Among 12 crystals that contain selenium, we look for one with an effective electron mass of 0.10 mₑ, within 0.01 mₑ. The effective electron mass is calculated for one candidate at a time with PBEsol in GPAW. Previous calculations have established the minimum direct gap of every candidate. These values are collected in the following table.

```
candidate   structure  minimum direct gap (eV)
Mg3Cd5SeS7       P3m1                      1.1
Cd6Te5Se           Cm                      0.6
ZnCd4SeS4          Cm                      0.9
AlAg2BSe4         I-4                      1.3
Ag2GePbSe4        I-4                      1.0
Zn10TeSe8S         Cm                      0.9
RbMg2AsSe       I-4m2                      0.7
Zn4TeSeS2        Pmm2                      1.2
CaCu2SnSe4      I-42m                      0.3
CsNaSeO4        P-3m1                      3.5
Ag2SeBr6        Fm-3m                      0.8
CsBiSe2          R-3m                      1.3
```

Among crystals that contain selenium, a larger minimum direct gap has mostly gone together with a larger effective electron mass in earlier results, and the search makes use of this.

For CsBiSe2, tried first, the effective electron mass is 0.17 mₑ. The last result lies above the target, which calls for a smaller minimum direct gap. The candidate ZnCd4SeS4, at 0.9 eV, yields 0.11 mₑ. That result lies within the tolerance, which makes this crystal the one being sought. The search ends after two runs.